## Biaxial strain in the (0001) plane required for a target strain normal to the plane of Li2ZrTeO6 (R3)

Target: a strain normal to the plane of −1.18 % for Li2ZrTeO6 (R3), within 0.10 %, set by biaxial strain in the (0001) plane. Runs use SevenNet-0 in SevenNet 0.13.0. Settings other than -1.6, -0.8, +0.8 and +1.6 % are not available.

The first run, at +0.8 %, gives −0.61 %. So far the value is too high, and a crystal that is stretched in a plane usually gets thinner across it. This points to +1.6 %, which gives −1.21 %. The target −1.18 % is met within the tolerance, which ends the search after two runs.